The question is simple to state: what strain along [001] under uniaxial stress gives Cr2SiO4 (Fddd) a maximum atomic spin moment of 2.78 μB, to within 0.01 μB? Calculations with PBE in Quantum ESPRESSO 7.5 provide the answer. For this question, I am limited to -3, -1.5, 0, +1.5 and +3 %.

My first run is at -1.5 %. The result is 2.63 μB. Since the result lies below the target and one run says nothing about the direction, I add a run at +1.5 %, which gives 2.73 μB. If I draw a straight line through the last two results, it meets the target near +3.0 %. I run the closest available setting, +3 %, and obtain 2.78 μB. The result is close enough to the target, so I end the search after three runs.